## Finding a given minimum direct gap among crystals of space group Cm

A minimum direct gap of 0.42 eV, within 0.01 eV, is sought among 8 crystals of space group Cm. The minimum direct gap of each candidate is obtained separately from an LDA calculation in FLEUR. Structural relaxation was done separately, with r2SCAN, prior to the calculations reported here.

For each candidate, the table gives the mean atomic mass, which is known in advance.

| candidate | mean atomic mass (u) |
|---|---|
| YScAlN3 | 34 |
| Y2Sc3AlN6 | 35 |
| InBi3Te5Se | 146 |
| YSc4InN6 | 39 |
| Y2AlIn3N6 | 53 |
| AlIn3N4 | 53 |
| Bi3SbTe5Se | 147 |
| Si7Ge | 34 |

Within crystals of space group Cm, previous results suggest that a higher mean atomic mass usually comes with a smaller minimum direct gap, so the mean atomic mass serves as a guide. The calculation for InBi3Te5Se, the first candidate, yields a minimum direct gap of 0.76 eV. As the result is too high, the search moves to a higher mean atomic mass and takes Bi3SbTe5Se (147 u), which comes out at 0.42 eV. With this the result falls inside the tolerance, which identifies the crystal that was looked for.